Among 12 crystals that contain sulfur, one with a maximum zone-centre phonon frequency without LO shift of 308.2 cm⁻¹, within 8.0 cm⁻¹, is sought. Candidates are calculated one at a time with MACE-MPA-0+D3(BJ) in MACE.

From earlier calculations, the mean nearest-neighbour distance of every candidate is already known.

```
candidate   structure  mean nearest-neighbour distance (Å)
Sn4TeS7          P3m1                                2.603
Sb4Te3S3         P2/m                                2.776
Mo2TeSeS2        P3m1                                2.488
SnSeS            P2/m                                2.626
Sb4Te3S3         C2/m                                2.780
ZrHfSO3          Pmm2                                2.101
Hf4Se7S            Cm                                2.630
TiPbSO2        P4/mmm                                2.229
Sc2S3            C2/m                                2.497
Ga6Se5S            Cm                                2.425
Al2SeS          P-6m2                                2.381
NaLiTaNbS6         R3                                2.371
```

The choice rests on earlier results for crystals that contain sulfur, in which a larger mean nearest-neighbour distance mostly comes with a lower maximum zone-centre phonon frequency without LO shift.

Calculated first, Mo2TeSeS2 gives a maximum zone-centre phonon frequency without LO shift of 422.2 cm⁻¹. That is too high, so a crystal with a larger mean nearest-neighbour distance comes next: Sb4Te3S3 (P2/m), with 2.776 Å. It gives 235.8 cm⁻¹. The last two results, joined by a straight line, suggest a mean nearest-neighbour distance of about 2.664 Å. Among the remaining crystals, Hf4Se7S at 2.630 Å is closest. It gives 289.9 cm⁻¹. By a straight line through the last two results, the target lies at a mean nearest-neighbour distance of roughly 2.581 Å. Next is Sn4TeS7 (2.603 Å), with a result of 310.0 cm⁻¹. This crystal meets the target within the tolerance, which ends the search.